**Which of the crystals of space group C222 has the wanted minimum direct gap: work so far**

We are looking for a crystal among 14 crystals of space group C222 whose minimum direct gap is 0.8 eV, to within 0.1 eV. Each candidate is calculated with PBEsol in SIESTA, one after the other. Earlier calculations already give the mean nearest-neighbour distance for every candidate. These values are collected here.

```
candidate  mean nearest-neighbour distance (Å)
HfTi3O8                                   1.94
TiSi3O8                                   1.80
Al6P5N                                    2.20
Hf2GeO6                                   1.83
Zr2HfGeS8                                 2.45
ZrHfSi2O8                                 1.84
ZrHfTi2O8                                 1.98
Zr3GeO8                                   1.99
Hf3TiO8                                   2.00
HfSi2O6                                   1.66
Zr3HfO8                                   2.06
Ge2CO6                                    1.56
Zr3TiO8                                   2.01
Ga6P5N                                    2.22
```

A useful guide comes from earlier results for crystals of space group C222: where the mean nearest-neighbour distance is larger, the minimum direct gap is mostly smaller. Our first calculation was for TiSi3O8. Its minimum direct gap is 3.2 eV. That is too high, so the next candidate should have a larger mean nearest-neighbour distance. We chose Al6P5N, whose mean nearest-neighbour distance is 2.20 Å, and it gives 1.1 eV. A linear estimate from the two most recent results gives a mean nearest-neighbour distance of about 2.26 Å. The nearest remaining crystal is Ga6P5N, with 2.22 Å, and it gives 0.8 eV. This crystal is the one we were looking for, so the search stops here.